Sought is the pressure at which ScTaPb2O6 (P4/mmm) has a volume per atom of 13.195 Å³, within 0.050 Å³. Calculations with r2SCAN in VASP are used. Only 0, 4, 8 and 16 GPa are supported as settings for new runs.

Starting at 0 GPa, the result is 13.488 Å³. It is known that pressure lowers the volume per atom. With the current value too high, 8 GPa was therefore chosen next, and 12.936 Å³ was obtained. Linear estimation from the last two runs gives about 4.2 GPa. The run is made at 4 GPa, the closest available, with the result 13.196 Å³. This is within the tolerance, and the search ends.